At which strain along [001] under uniaxial stress does the electronic permittivity of BiO2 (C2/c) come to 6.195, within 0.005? We determine this with r2SCAN in the unnamed plane-wave code. The available settings are 0, +1, +2 and +3 %, and no others.

The first run, at +2 %, gives 6.220. Since the result is too high and one run does not fix the direction, a second run follows at +3 %. It gives 6.194. The result of 6.194 at +3 % satisfies the target, and we end the search after two runs. By interpolation, we estimate that exactly 6.195 lies at about +2.96 %.